Screening crystals of space group Pmm2 for a specified effective electron mass

The question in this section is which of 14 crystals of space group Pmm2 has an effective electron mass of 0.788 mₑ, to within 0.030 mₑ. The effective electron mass was calculated one candidate at a time with r2SCAN in VASP.

The following table shows the minimum direct gap of each candidate, which was obtained in earlier calculations.

| candidate | minimum direct gap (eV) |
|---|---|
| MgHgTeSe | 0.810 |
| In3As2P | 0.350 |
| Sc3InN4 | 1.828 |
| AlGa2InSb4 | 0.527 |
| BaSrZr2O6 | 4.075 |
| Al4SbAs2P | 1.079 |
| Mg2Hg2Te3S | 0.765 |
| In4AsP3 | 0.754 |
| Cd3HgSe2S2 | 0.716 |
| Zn2Cd4Te5Se | 1.139 |
| Ba3HfTi2O9 | 2.954 |
| RbYTeO | 0.529 |
| Al4SbAs3 | 1.201 |
| ZrSiGe2O6 | 2.660 |

For crystals of space group Pmm2, earlier results suggest that a larger minimum direct gap usually goes with a larger effective electron mass. This trend helped to decide which candidate to try next. First, RbYTeO was calculated, and the result is 0.411 mₑ. The value is below the target, so the next candidate has a larger minimum direct gap. This is Sc3InN4 (1.828 eV), which gives 0.773 mₑ. With 0.773 mₑ, Sc3InN4 is close enough to 0.788 mₑ, and the search finished after two runs.